At which biaxial strain in the (001) plane does the minimum direct gap of Mg4Te3S (P-4m2) reach 2.045 eV, give or take 0.005 eV? Calculations with PBEsol in GPAW can answer that. The choice is limited to the settings that can actually be calculated, namely -0.75, 0, +0.75 and +1.5 %.

The search opens at 0 %, with a result of 2.075 eV. That lies above the target. To see which way to go, a second run is made at +0.75 %, and it gives 2.105 eV.

The last two runs, joined by a straight line, reach the target at roughly −0.75 %. So the next run is at −0.75 %, the nearest setting available, giving 2.042 eV. This meets the target of 2.045 eV within the tolerance, so no further runs are needed. In all, the search took three runs.